The band gap of AlP (zinc blende) is to be brought to 2.228 eV, within 0.050 eV, by choosing the thickness of a film with (110) faces. Calculations use PBEsol in VASP. The structures were not relaxed with the method used here but with PBE. Only the settings 3.9, 7.8, 11.7 and 15.6 Å are available for calculation.

Run 1 is at 7.8 Å and gives 1.346 eV. The value lies too low. To find which way to go, the next run is at 3.9 Å, and it gives 2.232 eV. This is within the tolerance. The search is complete.